# Finding the pressure at which VSnS4 (Cmmm) reaches a given mean nearest-neighbour distance

The target is a mean nearest-neighbour distance of 2.3456 Å for VSnS4 (Cmmm), within 0.0030 Å, and the setting to find is the pressure. The runs used SevenNet-0 in SevenNet. The setup allows runs at 0, 1.5, 3 and 6 GPa and at no other settings.

I started at 3 GPa, which gives 2.3701 Å.

The value so far is too high. Since pressure usually brings the atoms closer together, the next run was 6 GPa, which gave 2.3463 Å. That is within the tolerance of the target, so the search ends here.